The question here is at which thickness of a film with (110) faces the work function of Li (bcc) reaches 3.32 eV, within 0.01 eV. We answer it with r2SCAN calculations in the unnamed plane-wave code. The set of settings that can be run is fixed to 4.9, 7.3, 9.7 and 12.1 Å.

Our first setting is 9.7 Å, which gives 3.28 eV. Since the result falls short and a single run shows no direction, we check 12.1 Å as well. There the value is 3.22 eV. Since the value moved away from the target, we switch direction and calculate at 4.9 Å, which gives 3.37 eV. We now know the target falls between 4.9 Å and 9.7 Å. At 7.3 Å, between the two, we get 3.32 eV. This meets the target within the tolerance. The search took four runs in total.